## Choosing pressure to set the change in volume per atom of La2AlFeO6 (P4/mmm)

At which pressure does the change in volume per atom of La2AlFeO6 (P4/mmm) reach -2.9 %, within 0.1 %? I answer this with PBE calculations in VASP 6.6.1. Runs are available at 1.5, 3, 4.5 and 6 GPa and at no other settings.

The first run, at 3 GPa, gives -1.5 %. The value is above the target. To find the direction, I run a second point at 4.5 GPa, which gives -2.2 %.

Drawing a straight line through the last two results puts the target near 6.0 GPa. At 6 GPa, the nearest setting, I obtain -2.9 %. This meets the target within the tolerance, which ends the search after three runs.

Table of runs, in order of execution:

| pressure (GPa) | change in volume (%) |
|---|---|
| 3 | -1.5 |
| 4.5 | -2.2 |
| 6 | -2.9 |